Selecting among crystals of four elements a crystal with a prescribed elastic constant C11

Using MACE-MPA-0 in MACE, the elastic constant C11 is calculated for one candidate after another, in order to find which of 13 crystals of four elements reaches 289 GPa within 10 GPa. Earlier calculations give the following values of volume per atom for the candidates.

| candidate | volume per atom (Å³) |
|---|---|
| Al7Ni3WMo (P312) | 14.0 |
| ZnCoRuGe (F-43m) | 13.0 |
| AlNi2AgTe4 (I-42m) | 27.3 |
| Mn6Zn2BN (P4/mmm) | 11.5 |
| LiCrAsCl (P3m1) | 18.3 |
| LiAgIBr (R3m) | 26.5 |
| Mn2BiSbO6 (R3) | 12.9 |
| Sc4Cu3AgO8 (R-3m) | 13.4 |
| HfTa8AlC6 (P-6m2) | 13.1 |
| TiFe2Co2Ni7 (P-4m2) | 11.4 |
| ScAlGa2O6 (R-3) | 10.5 |
| Al4GeSb2Te (I-42m) | 28.6 |
| CsRbICl (P4mm) | 49.5 |

Among crystals of four elements, the elastic constant C11 has in earlier results mostly fallen as the volume per atom rises, and the search is guided accordingly.

For Al7Ni3WMo, the first candidate, the calculation gives 181 GPa.

The result lies below the target. The next choice is therefore ScAlGa2O6, whose volume per atom of 10.5 Å³ is smaller. Its result is 347 GPa.

The last two results suggest, by a linear estimate, a volume per atom of about 11.7 Å³. Mn6Zn2BN is closest among those left, at 11.5 Å³. It yields 257 GPa.

As the value falls short of the target, the next candidate should have a smaller volume per atom. This is TiFe2Co2Ni7, at 11.4 Å³, which gives 289 GPa.

This lies within the tolerance, and the crystal is accordingly the one sought.